Target: a strain normal to the plane of 1.713 % for ScTaPb2O6 (Amm2), within 0.200 %. I vary the biaxial strain in the (001) plane and calculate with PBE, using VASP. I have no settings other than -2, -1, +1 and +2 % to work with.

I begin with +2 % and get −1.413 %.

So far the result is too low. I know that a crystal that is stretched in a plane usually gets thinner across it. That points to −1 %, and there I got 0.786 %.

Drawing a straight line through the last two results, I expect the target at about −2.3 %. At −2 %, the nearest setting, the result is 1.627 %.

This result is within the tolerance, so no further runs are needed.